Which biaxial strain in the (001) plane gives TaCo6W (P4/mmm) the density we want?

For TaCo6W (P4/mmm), which biaxial strain in the (001) plane gives a density of 12.752 g/cm³, within 0.020 g/cm³? I find out by running r2SCAN calculations in GPAW 26.7.0. You can choose among -0.8, 0, +0.8 and +1.6 %, since these are the settings at which runs can be done.

At −0.8 %, the first result is 13.034 g/cm³.

With the value too high, I look at what we know: stretching a crystal usually lowers its density. This points me to +0.8 %, and that run gives 12.813 g/cm³.

According to a linear estimate from the last two runs, about +1.24 % should hit the target. The nearest available choice is +1.6 %. It yields 12.706 g/cm³.

I have to stop without a setting that fits. +0.8 % and +1.6 % sit next to each other and bracket 12.752 g/cm³, but each result is outside the tolerance. Of the two, +1.6 % comes closest at 12.706 g/cm³. On a straight line between them, the target would be met at about +1.26 %.